## Finding the biaxial strain in the (100) plane that gives MgTaNbO6 (P-42_1m) the wanted band gap

Task: find the biaxial strain in the (100) plane at which the band gap of MgTaNbO6 (P-42_1m) reaches 2.437 eV, within 0.007 eV. Each trial is a PBEsol calculation in VASP. Keep in mind that calculations are possible at -3, -1.5, 0, +1.5 and +3 % only.

A first calculation at 0 % yields 2.423 eV. With the result below the target and only one run done, the direction is unclear. A run at −3 % gives 2.519 eV. Next comes −1.5 %, between −3 % and 0 %, whose results lie on either side of the target. It gives 2.441 eV. Since this is within the tolerance, no further runs are needed. In total the search took three runs. Between the runs, an interpolation puts the exact value of 2.437 eV at about −1.17 %.